This section searches 8 crystals that contain tantalum for a density of 9.2 g/cm³, within 0.1 g/cm³. Calculations are done individually with VASP, using PBE+D3(BJ). Candidates and their known mean atomic masses:

```
candidate,mean atomic mass (u)
Ta2Mo2Se3S5 (Pm),79.3
TaWTe2Se2 (P3m1),129.7
TaMoSe2S2 (P-6m2),83.2
TaSn2SeS5 (P3m1),73.1
TaReMo2Te4S4 (Pm),99.8
TaFeP2I2 (P-6m2),92.1
KYTaBiO6 (P4mm),61.4
TaNbPt2Se7S (Pm),104.1
```

Earlier results for crystals that contain tantalum show that those with a higher mean atomic mass mostly have a higher density. This guides the choice of candidates. Starting with TaMoSe2S2, the result is 7.2 g/cm³. The result falls short of the target. The next candidate has a higher mean atomic mass: TaWTe2Se2 (129.7 u), which gives 9.5 g/cm³. Since the value is above the target, TaReMo2Te4S4 is chosen next for its lower mean atomic mass of 99.8 u. It yields 8.1 g/cm³. Too low. Moving to a higher mean atomic mass, the next run is TaNbPt2Se7S (mean atomic mass 104.1 u), with a result of 8.5 g/cm³. The four runs completed do not yield the wanted crystal. Taken together with the search rule, they bound its mean atomic mass between 104.1 u and 129.7 u. None of the candidates not yet computed has a mean atomic mass in that interval, so the search stops here. The closest result was TaWTe2Se2's, at 9.5 g/cm³.